## Looking through crystals that contain antimony for the right effective hole mass

The question was which of 12 crystals that contain antimony had an effective hole mass of 0.28 mₑ, within 0.01 mₑ. We calculated the effective hole mass one candidate at a time, with PBE+D3(BJ) in CP2K.

From earlier calculations we already had the minimum direct gap of each candidate, listed below.

```
candidate,minimum direct gap (eV)
Al4SbAs2P (Cm),1.02
Ca2Sb2Te5 (P-3m1),0.41
KNa2SbCl6 (P4/m),1.13
Al2SbAs (R3m),0.49
Al3Ga3SbAs5 (Cm),0.53
Ca4SbPO (I4mm),1.31
InAlSb2 (P-4m2),0.51
Al2SbAs (P3m1),0.33
Al5Sb4As (R3m),0.49
InB5Sb3N3 (C2),0.61
GaB5Sb3N3 (C2),0.81
Al4SbP3 (P-43m),0.52
```

We relied on a trend from earlier results for crystals that contain antimony: a larger minimum direct gap mostly came with a larger effective hole mass.

We picked Al5Sb4As to start with, and it came out at 0.19 mₑ. The value was too low. Next came GaB5Sb3N3, a crystal with a larger minimum direct gap (0.81 eV), and it gave 0.28 mₑ. That result met the target, and we were done after two runs.